This entry records a search for the biaxial strain in the (10-10) plane at which CdSe (wurtzite) has a maximum zone-centre phonon frequency without LO shift of 187 cm⁻¹, to within 1 cm⁻¹. All runs use HSEsol in the unnamed code. It should be recorded that runs were possible at -2, -1, 0, +1 and +2 % and at no other settings.

The first run, at 0 %, gave 191 cm⁻¹. The value exceeds the target, and one run alone does not indicate the direction. A second run at +2 % gave 183 cm⁻¹.

A linear estimate from the last two results places the target near +1.0 %. The run at +1 %, the closest setting available, gave 187 cm⁻¹. The target is thus met within the tolerance, and the search concludes.